Which strain along [111] under uniaxial stress yields the wanted density in GePb (zinc blende)

Which strain along [111] under uniaxial stress gives GePb (zinc blende) a density of 7.466 g/cm³? A deviation of up to 0.007 g/cm³ is accepted. The density is calculated with LDA in VASP. The choice of setting is limited to -1.6, -0.8, 0, +0.8 and +1.6 %.

The first setting tried is 0 %. It yields 7.446 g/cm³. The value so far is too low. Since stretching a crystal usually lowers its density, the next setting is −0.8 %. It gives 7.480 g/cm³. The search ends without a match. The target, 7.466 g/cm³, lies between the results for −0.8 % and 0 %, and both miss the tolerance. Closest: −0.8 %, giving 7.480 g/cm³. Linear interpolation puts the target near −0.47 %.